Here the goal is an ionisation energy of 4.181 eV, to within 0.070 eV, among 12 films that contain sulfur. I did the calculations one by one with PBEsol in VASP 6.6.1. For each candidate, the mean nearest-neighbour distance is known from earlier calculations and is shown below.

| candidate | crystal structure | film | mean nearest-neighbour distance (Å) |
|---|---|---|---|
| CdHgS2(11-20) | P3m1 | 4.2 Å | 2.44 |
| Mg2SeS(110) | P4/mmm | 5.3 Å | 2.57 |
| SrS(110) | rock salt | 12.7 Å | 2.90 |
| EuS(110) | rock salt | 4.0 Å | 2.72 |
| AgAuS(100) | Cmcm | 8.9 Å | 2.41 |
| Mg3TeSeS(100) | Imm2 | 6.4 Å | 2.51 |
| K2S3(100) | Cmc2_1 | 14.3 Å | 2.50 |
| Cd5Te2S3(110) | – | 10 Å, Te at the surface | 2.54 |
| ZnS(001) | P4_2/mnm | 7.6 Å | 2.24 |
| Mg2ZnCdS4(11-20) | R-3m | 9.2 Å | 2.44 |
| Pb5Se3S2(100) | I4/mmm | 8.5 Å | 2.80 |
| Li2Ga2TeS3(11-20) | – | 8 Å, Te at the surface | 2.29 |

In earlier results for films that contain sulfur, the ones with a larger mean nearest-neighbour distance mostly had a lower ionisation energy, which is what I used here. For Mg2SeS(110), my first candidate, the ionisation energy is 5.737 eV. Since the value is too high, the next choice is SrS(110), whose mean nearest-neighbour distance is larger at 2.90 Å. The result is 4.143 eV. That matches 4.181 eV, so this is the crystal I was after, found in two runs.